### Dependence of the minimum direct gap of AlGa2As3 (Imm2) on biaxial strain in the (001) plane

At which biaxial strain in the (001) plane does the minimum direct gap of AlGa2As3 (Imm2) reach 1.81 eV, within 0.02 eV? GLLB-SC calculations in GPAW are used to find out. The structures had been relaxed with r2SCAN before these calculations. Runs are available only at -1.5, -0.75, 0, +0.75 and +1.5 %.

We begin at 0 % and obtain 1.71 eV.

The value falls short of the target. With a single point the direction is unknown, so the next run is at -1.5 %, giving 1.80 eV.

This meets the target of 1.81 eV within the allowed deviation. No further runs are needed.